## The band gap of crystals of space group F-43m: finding a match to a target

Among 13 crystals of space group F-43m, one with a band gap of 2.19 eV, within 0.20 eV, is sought. Candidates are calculated one at a time with MS2 in GPAW. All structures had first been relaxed, using PBEsol.

The mean atomic mass of each candidate is already known:

```
candidate  mean atomic mass (u)
Zn4GaRe                    86.2
ZnGa4CdO8                  41.8
HfSiO4                     45.1
Li2CuGe                    37.5
Fe2NiSi                    49.6
ZnAl4CdO8                  29.6
CsLiMoO4                   42.8
Be4GaRe                    48.7
Li2AgGe                    48.6
CsRbSnCl6                  61.1
SiGeO4                     27.5
Li2AuGe                    70.9
ZrSiO4                     30.6
```

Among crystals of space group F-43m, a higher mean atomic mass mostly goes with lower values of band gap, according to earlier results. The search uses this. The search starts with ZrSiO4: 5.22 eV. This is more than the target, which points toward a higher mean atomic mass. Fe2NiSi, with 49.6 u, gives 0.00 eV. Linear estimate from the last two results: a mean atomic mass of about 41.6 u. Next is ZnGa4CdO8, nearest at 41.8 u, giving 2.12 eV. This crystal is the one looked for, found after three runs.